# Locating a required effective electron mass among crystals that contain bromine

This experiment searches 10 crystals that contain bromine for an effective electron mass of 0.31 mₑ, with a tolerance of 0.01 mₑ. The effective electron mass of each candidate is obtained separately with PBEsol in GPAW. For each candidate, the band gap is already available from previous calculations, as follows.

```
candidate             band gap (eV)
K5Br2Cl3 (Immm)                 4.6
CsKAgBiI2Br4 (I-4m2)            0.8
Cs5Br4Cl (I4/m)                 4.4
Cs2CdHgBr6 (P-3m1)              1.9
CsCdBr2Cl (P4/mmm)              0.9
Cd3Br4F2 (I4/mmm)               1.7
Cs5Br2Cl3 (Immm)                4.4
Ag2SeBr6 (Fm-3m)                0.7
Cs2Pb2Br3Cl3 (Fmmm)             1.4
NaBr (rock salt)                4.1
```

Earlier work on crystals that contain bromine shows that a larger band gap is mostly found together with a larger effective electron mass, and this is used to direct the search.

First to be calculated is CsCdBr2Cl, with 0.18 mₑ. This is too low, so a crystal with a larger band gap is taken next: NaBr, with 4.1 eV. It gives 0.31 mₑ. The crystal sought has thus been found, and the search is complete.